Using PBEsol in Quantum ESPRESSO 7.5, we search for the share of In replaced by Ga that gives InP (zinc blende) a mean nearest-neighbour distance of 2.5448 Å, within 0.0100 Å. Calculations were possible only at 0, 25, 50, 75 and 100 %.

The search begins at 50 %, with a result of 2.4178 Å.

The result falls short of the target, and one run gives no direction, so the next run is at 100 %. It gives 2.3554 Å.

Since the result moved away from the target, we try the other side at 25 %. The result is 2.4442 Å.

We are closer, but not there yet, so we continue in the same direction to 0 %, which gives 2.5465 Å.

The result is within the tolerance, so the search is complete after four runs in total.

Between the runs, an interpolation gives about 0.4 % for exactly 2.5448 Å.

To keep track of them, the runs are listed here in the same order in which they were done.

```
share replaced (%)  mean nearest-neighbour distance (Å)
50                                               2.4178
100                                              2.3554
25                                               2.4442
0                                                2.5465
```